The aim is to find, among 12 films with (001) faces that contain palladium, a crystal with a net spin moment per atom of 0.543 μB within 0.030 μB. Candidates are calculated one after another with PBEsol in Quantum ESPRESSO. The density of states near the Fermi level of each candidate is known from earlier calculations and is listed below.

| candidate | crystal structure | film | DOS within 0.2 eV of the Fermi level (states/eV per atom) |
|---|---|---|---|
| NiPd(001) | C2/m | 8.6 Å | 1.498 |
| NiPd3(001) | C2/c | 4.4 Å | 1.638 |
| Ni2Pd(001) | C2/c | 6.3 Å | 1.843 |
| Co2Pd(001) | Immm | 15.8 Å | 1.131 |
| Co3CuPd(001) | – | 8 Å, Cu at the surface | 1.121 |
| Co3Pd2(001) | – | 8 Å, Pd at the surface | 1.158 |
| Ni4Pd(001) | C2/m | 10.6 Å | 1.737 |
| Fe2CoPd(001) | Cmcm | 4.0 Å | 0.933 |
| Co3NiPd(001) | – | 8 Å, Ni at the surface | 1.337 |
| Co2Pd3(001) | – | 10 Å, Co at the surface | 1.281 |
| CoPd(001) | C2/m | 4.4 Å | 1.253 |
| Co3AgPd(001) | – | 8 Å, Ag at the surface | 1.075 |

For films with (001) faces that contain palladium, earlier results suggest that the density of states near the Fermi level and the net spin moment per atom tend to move in opposite directions. Candidates with a higher density of states near the Fermi level are therefore expected to have a smaller net spin moment per atom.

For Co2Pd3(001), the first candidate, the calculated net spin moment per atom is 1.024 μB.

To bring the value down, the search moves to a higher density of states near the Fermi level. With 1.638 states/eV per atom, NiPd3(001) is chosen, and it gives 0.494 μB.

A linear estimate based on the last two results points to a density of states near the Fermi level of about 1.605 states/eV per atom, and NiPd(001), the nearest remaining candidate at 1.498 states/eV per atom, yields 0.543 μB.

This is the crystal that was sought, and no further candidates need to be checked.